**Finding the biaxial strain in the (010) plane at which Al2InN3 (Cc) reaches a target density**

Here the task is to find which biaxial strain in the (010) plane gives Al2InN3 (Cc) a density of 4.850 g/cm³, within 0.009 g/cm³, and PBEsol calculations in VASP do the work. What we have to work with is a fixed set of settings, namely -1.5, -0.75, 0, +0.75 and +1.5 %.

Our opening run at -1.5 % yields 4.990 g/cm³. The value so far is too high, and since stretching a crystal usually lowers its density, the next setting to try is 0 %, which gives 4.894 g/cm³. From the last two runs, a straight line suggests about +0.69 %. So +0.75 % is next, being the nearest we have, and it comes out at 4.847 g/cm³. That is close enough, and with three runs made the search is finished.